We run VASP with PBEsol on TiTaC2 (Pmmn) and change the shear strain between [001] and [100] until the mean nearest-neighbour distance lands on 2.15 Å, within 0.01 Å. We can only run calculations at 0, +1.5, +3 and +4.5 %, so those are the settings we have to work with.

Running first at 0 %, we get 2.17 Å. Starting at an end of the range, we get a value that is too high. That leaves one direction to search in. +1.5 % comes next and gives 2.15 Å. We now hit 2.15 Å within the tolerance, which finishes the search after two runs.